# Selecting from crystals that contain gallium by band gap

We are given 12 crystals that contain gallium. We look for one whose band gap equals 3.0 eV to within 0.1 eV. Each candidate is calculated separately with PBE in VASP. The table lists the formation energy of each candidate. These values come from earlier calculations.

```
candidate,formation energy (eV/atom)
Zn4GaAgOs2 (R-3m),0.278
Ga3BP4 (P-43m),-0.284
ScGaSi2O7 (C2),-2.728
Al3Ga4InO12 (R3),-2.193
GaIn2SbP2 (I4mm),0.127
Cs4Ga3BSe12 (P1),-0.745
LuGa3Te4 (I422),-0.376
ScAl2GaB2N6 (Cm),-0.889
ScGaIn2O6 (P-6m2),-2.101
Al2GaIn4As7 (R3m),-0.298
Al2GaInN4 (Pmm2),-0.541
Ga7Sb4As3 (R3m),-0.209
```

We can use a trend found in earlier results for crystals that contain gallium. In these crystals, the band gap is mostly smaller where the formation energy is higher. That guides our choice.

1. First we take Ga3BP4. Its band gap is 1.1 eV.
2. We are below the target. We therefore move to a lower formation energy. The candidate Al3Ga4InO12 has −2.193 eV/atom and gives 3.0 eV.

The value matches the target within the tolerance. This crystal is the one sought, found after two runs.